We look for the biaxial strain in the (010) plane at which W2MoO9 (Cmmm) has a minimum direct gap of 1.023 eV (to within 0.005 eV), using PBE in VASP 6.6.1. Runs can be performed at -1, 0, +1 and +2 %, but not at any intermediate setting.

We start at 0 %, which gives 1.005 eV. The value is below the target. A second run at +2 % is needed to find the direction, and gives 0.932 eV. The result went the wrong way, so the next run is at −1 %. It gives 1.023 eV. This is within the tolerance, so the search ends here after three runs.